### Selecting among crystals that contain sodium by band gap

We search 8 crystals that contain sodium for a band gap of 0.66 eV, allowing 0.08 eV. One candidate at a time is calculated with PBE in SIESTA. Before these calculations, all structures were relaxed with a different method, r2SCAN. For all candidates, the mean atomic mass is known in advance:

| candidate | mean atomic mass (u) |
|---|---|
| NaCu4Sb2 (R-3m) | 74 |
| NaAu4Sb2 (R-3m) | 151 |
| NaAg4Sb2 (R-3m) | 100 |
| NaAg7O4 (R-3m) | 70 |
| BaNaTiBiO6 (F-43m) | 51 |
| NaHSeO4 (P2_1/c) | 24 |
| Rb5NaSe3 (P-62m) | 76 |
| NaInW2O8 (I-4) | 53 |

For crystals that contain sodium, earlier results link mean atomic mass and band gap: where the mean atomic mass is higher, the band gap is mostly smaller. This trend guides the choice.

First comes NaCu4Sb2, whose band gap is 0.00 eV.

Too low, so we move to a lower mean atomic mass. For NaInW2O8, with 53 u, the result is 2.03 eV.

From a straight line through the two latest results, the target lies at a mean atomic mass of roughly 67 u. We take NaAg7O4, with 70 u, and obtain 0.64 eV.

This is the crystal sought. It was found after three runs.